The target was a volume per atom of 31.789 Å³ for HgZnTe2 (P-4m2), with a tolerance of 0.007 Å³, and the setting to find was the strain along [110] under uniaxial stress. All runs used PBE+D4 in CP2K 2026.2. The calculations could only be run at -2.25, -1.5, -0.75 and 0 %.

My first run was at -1.5 %. It gave 31.837 Å³. Since stretching a crystal usually gives it more volume and the current value was too high, the next run went to -2.25 %. That run gave 31.788 Å³. Since that was close enough to 31.789 Å³, no further runs were needed.